### Sr2HfNbO6 (P4/mmm): setting density by pressure

Sr2HfNbO6 (P4/mmm): the pressure that gives a density of 6.67 g/cm³ within 0.02 g/cm³ is sought. Each run uses SevenNet-0 in SevenNet. The grid of settings is fixed at 0, 3, 6 and 9 GPa, so every run has to use one of these.

First run at 0 GPa gives 6.45 g/cm³.

As pressure raises the density, a value that is too low calls for a step toward 6 GPa. That run gives 6.68 g/cm³. This result is close enough to 6.67 g/cm³, and the search ends.